The search covers 11 crystals that contain zinc. Target: a band gap of 0.367 eV, tolerance 0.070 eV. Each candidate is calculated separately with LDA in Quantum ESPRESSO.

Candidate formation energies from earlier calculations are tabulated below.

```
candidate   structure  formation energy (eV/atom)
ZnCdSe2           R3m                     -0.5696
MnZn3Be3Co      P-4m2                     -0.0081
Zn4SeS3          P3m1                     -0.8250
Zn3CS            Pmmm                      0.1982
ZnNiPd2          Pmm2                     -0.1890
ZnAg        CsCl type                     -0.0705
ZnCdHgS3         P3m1                     -0.5706
ZnHgS2            R3m                     -0.5305
Cs2ZnS2          Ibam                     -1.2052
Mg2ZnTe3        I-4m2                     -0.6692
Sc2ZnCd       Heusler                     -0.3555
```

Among crystals that contain zinc, formation energy and band gap mostly move in opposite directions in earlier results: a higher formation energy goes with a smaller band gap. The search uses this.

1. The search starts with Sc2ZnCd, which gives 0.000 eV.
2. Since the value falls short of the target, ZnHgS2 is chosen next for its lower formation energy of -0.5305 eV/atom. Result: 0.279 eV.
3. By a linear estimate from the last two results, the target lies at a formation energy near -0.5857 eV/atom. ZnCdHgS3, at -0.5706 eV/atom, is the closest remaining candidate and gives 0.384 eV.

This crystal is the one sought. The search is complete.